Target: a volume per atom of 16.4 Å³ for LiVSe2 (R-3m), within 0.1 Å³, reached by adjusting the pressure. Each run is a PBEsol calculation in GPAW. Calculations are possible at 0, 2, 4 and 6 GPa and at no other setting.

A first run at 0 GPa gives 17.9 Å³. The value so far is too high. Since pressure lowers the volume per atom, 2 GPa was run next. It gave 17.4 Å³.

A straight line through the last two runs reaches the target at about 6.0 GPa. The nearest available setting, 6 GPa, gives 16.4 Å³. With this, the target of 16.4 Å³ is matched within the tolerance. The search ends here.